## Crystals that contain copper: finding a crystal by its maximum zone-centre phonon frequency without LO shift

We have 15 crystals that contain copper. We want one whose maximum zone-centre phonon frequency without LO shift is 156.6 cm⁻¹, give or take 20.0 cm⁻¹. Candidates are calculated one by one with PBEsol in GPAW. Earlier calculations give the mean nearest-neighbour distance of each candidate. They are listed below.

| candidate | structure | mean nearest-neighbour distance (Å) |
|---|---|---|
| InCuO2 | P6_3/mmc | 1.922 |
| TiCu | P4/nmm | 2.569 |
| Cu2SnBi | P-6m2 | 2.612 |
| MgCuSb | half-Heusler | 2.667 |
| CuIr | P3m1 | 2.577 |
| LiBeCuIr | F-43m | 2.402 |
| VCu3Se4 | P-43m | 2.364 |
| NaCuSe | P4/nmm | 2.665 |
| CsCuICl | P4/mmm | 2.941 |
| In2Cu2SeS3 | C2 | 2.350 |
| LuCuIN | P3m1 | 2.166 |
| CdCuSb | half-Heusler | 2.708 |
| NiCuAgSn | F-43m | 2.668 |
| CuSe | wurtzite | 2.337 |
| Hf2Cu | I4/mmm | 2.811 |

Among crystals that contain copper, a larger mean nearest-neighbour distance mostly goes with a lower maximum zone-centre phonon frequency without LO shift. We use this to choose the next candidate.

Our first choice is NaCuSe. The calculation gives 188.1 cm⁻¹. Too high. The next candidate should have a larger mean nearest-neighbour distance. We take CdCuSb (2.708 Å), which gives 153.9 cm⁻¹. The search ends here. This crystal is the one.